### Screening crystals of three elements for a chosen formation energy

Which of these 11 crystals of three elements has a formation energy of -0.3623 eV/atom? We accept anything within 0.0900 eV/atom and check candidates one by one with SevenNet-l3i5 calculations in SevenNet 0.13.0. Here is the mean nearest-neighbour distance for each candidate, known from earlier calculations:

```
candidate     structure  mean nearest-neighbour distance (Å)
Al7Co4Ag3          P3m1                                 2.53
CoPt3Ge4             Pm                                 2.45
Ag3AsSe3            R3c                                 2.52
ZrTi3N4           Pm-3m                                 2.18
Nb3CN2            P-6m2                                 2.26
VNiP       half-Heusler                                 2.33
SiSn2C             P3m1                                 2.35
NbCuO3             R-3c                                 1.99
AlAuO2             R-3m                                 2.12
ZrHfO4             R-3m                                 2.20
Si3Sn4C            P3m1                                 2.42
```

We can use a trend from earlier results: among crystals of three elements, the mean nearest-neighbour distance and the formation energy mostly rise together. So when the formation energy should be higher, we pick a candidate whose mean nearest-neighbour distance is larger.

We start with AlAuO2, and its formation energy comes out as -1.6213 eV/atom. With the value below the target, VNiP is tried next for its larger mean nearest-neighbour distance of 2.33 Å. The result is -0.3774 eV/atom. That settles it: this is the crystal we were looking for, found after two runs.